The question here is at which biaxial strain in the (0001) plane the minimum direct gap of CdPbSeS (R3m) reaches 2.557 eV, within 0.020 eV. I answered it with PBE0 calculations in PySCF 2.15.1. The geometry of each crystal comes from a prior relaxation with r2SCAN+rVV10. Only a fixed set of settings could be run, namely -1.5, 0, +1.5 and +3 %.

My first calculation was made at 0 % and gave 2.421 eV. The value was too low. Since one run alone does not indicate the direction, a second run followed at +1.5 %, giving 2.284 eV. A straight line through the last two runs reaches the target at about −1.5 %. The nearest available setting is −1.5 %, and it gave 2.558 eV. Since this value lies within the tolerance, no further runs were needed, and the search took three runs in total.

For reference, every run mentioned in this article appears in the table below, in the sequence in which it was made.

```
strain (%)	minimum direct gap (eV)
0	2.421
1.5	2.284
-1.5	2.558
```